### Finding the pressure that gives La2ScFeO6 (P4/mmm) the mean nearest-neighbour distance we want

The question here is simple: which pressure gives La2ScFeO6 (P4/mmm) a mean nearest-neighbour distance of 2.0625 Å, to within 0.0030 Å? We answer it step by step with PBEsol calculations in VASP. Only the following settings are available for the runs: 0, 5, 10 and 20 GPa.

At 0 GPa, the first run comes out at 2.0796 Å. So far the value is too high. Since pressure usually brings the atoms closer together, the next setting to try is 5 GPa, which gives 2.0631 Å. This is within the tolerance, so the search ends here.